The search covers 12 crystals of space group R3 that contain oxygen. Target: a band gap of 3.042 eV, tolerance 0.100 eV. Each candidate is calculated separately with AM05 in SIESTA.

Known formation energies of the candidates, from earlier calculations, are as follows.

```
candidate   formation energy (eV/atom)
AlIn3O6                        -1.8855
LaScAlBiO6                     -2.6710
Li2ZrMoO6                      -2.4669
Sc2RuBiO6                      -2.1973
Li2VBiO6                       -1.7225
YScAl2O6                       -3.2142
Li2HfMoO6                      -2.4922
AlGa2InO6                      -2.0410
Li2NbBiO6                      -1.8178
Mg2SiGeO6                      -2.3531
AlGaIn2O6                      -1.9661
Al2RuBiO6                      -1.8437
```

The choice of candidate follows a trend seen in earlier results for crystals of space group R3 that contain oxygen. There, a higher formation energy mostly comes with a smaller band gap.

The search starts with Li2VBiO6, which gives 0.925 eV.

The last value is too low. Moving to a lower formation energy, the next candidate is Li2ZrMoO6, with -2.4669 eV/atom. It gives 3.081 eV.

The target of 3.042 eV is met by this crystal, and the search stops here.